**Search among crystals of space group P6_3mc for a set volume per atom**

Goal: among 10 crystals of space group P6_3mc, find one with a volume per atom of 10.17 Å³ (tolerance 0.30 Å³). Each candidate is calculated separately in VASP at the PBE+U level. Listed below is the mean atomic mass of every candidate, known in advance.

| candidate | mean atomic mass (u) |
|---|---|
| MgV3CdO8 | 32.1 |
| Sr3VBO7 | 36.4 |
| Rb6NiO4 | 57.8 |
| BaGdSi4N7 | 38.8 |
| Li2Ni3MoO8 | 29.6 |
| CsCrSe2O6 | 43.9 |
| EuYSi4N7 | 34.7 |
| ZnCr3CdO8 | 35.5 |
| Ni3Cu2SnO8 | 39.3 |
| Sr3Mn2WO9 | 46.7 |

For crystals of space group P6_3mc, earlier results link a higher mean atomic mass with a larger volume per atom in most cases. Candidates are picked with this in mind.

For Ni3Cu2SnO8, taken first, the volume per atom is 10.88 Å³. Since the value is too high, a crystal with a lower mean atomic mass is chosen next. This is Sr3VBO7, with 36.4 u, and it gives 15.39 Å³. The rule of thumb fails for Sr3VBO7: its result lies further off. The mean atomic mass is only a rough guide. To bring the value down, Li2Ni3MoO8 is chosen (mean atomic mass 29.6 u, lower). Result: 10.18 Å³. Match found. The search ends with this crystal.